Which of 12 crystals of space group P-6m2 that contain tin has an elastic constant C12 of 107.1 GPa, within 7.0 GPa? Candidates are calculated one by one with MACE-MPA-0 in MACE. Below, the mean nearest-neighbour distance of each candidate, taken from earlier calculations.

| candidate | mean nearest-neighbour distance (Å) |
|---|---|
| Ti12TlSnPb2 | 2.911 |
| Ni3Au3Sn2 | 2.740 |
| Ni3Ag3Sn2 | 2.768 |
| AgSn3 | 3.114 |
| Fe3Ni3Sn2 | 2.538 |
| ZnAl2SnO6 | 1.968 |
| In2CdSnO6 | 2.101 |
| In3Pd8Sn | 2.713 |
| Cu3Au3Sn2 | 2.778 |
| Ni3Cu3Sn2 | 2.602 |
| Sc2PtSnO6 | 2.108 |
| Ni3CuSn2 | 2.550 |

In earlier results on crystals of space group P-6m2 that contain tin, mean nearest-neighbour distances and elastic constants C12 mostly move in opposite directions: a larger mean nearest-neighbour distance, a lower elastic constant C12. That guides the choice.

In3Pd8Sn comes first, with an elastic constant C12 of 135.6 GPa. Too high. A crystal with a larger mean nearest-neighbour distance comes next: Cu3Au3Sn2, at 2.778 Å. It gives 83.0 GPa. To bring the value up, the next candidate has a smaller mean nearest-neighbour distance: Ni3Au3Sn2 (2.740 Å). It returns 101.7 GPa. This is the crystal that was looked for.